Determination of the biaxial strain in the (010) plane yielding a specified mean nearest-neighbour distance for ZrTiSn2 (Pmn2_1)

A mean nearest-neighbour distance of 2.795 Å, within 0.002 Å, was sought for ZrTiSn2 (Pmn2_1) by varying the biaxial strain in the (010) plane. All runs were performed with PBEsol in the unnamed plane-wave code. Calculations can be performed only at the following settings: -2.25, -1.5, -0.75 and 0 %.

The calculation at -2.25 %, the first of the series, gave 2.779 Å. The result up to this point was too low. This, together with the fact that stretching a crystal usually moves its atoms apart, led to -1.5 % being calculated next, and 2.783 Å was obtained. Since the last step approached the target without reaching it, the setting was moved further, to -0.75 %, yielding 2.790 Å. A straight line through the last two runs reaches the target at about -0.21 %. The nearest available setting, 0 %, gave 2.798 Å. Between -0.75 % and 0 %, two neighbouring settings, the target of 2.795 Å is passed, but neither result lies within the tolerance. The nearer one belongs to 0 % and amounts to 2.798 Å. On a straight line between the two, the target would be reached at about -0.28 %.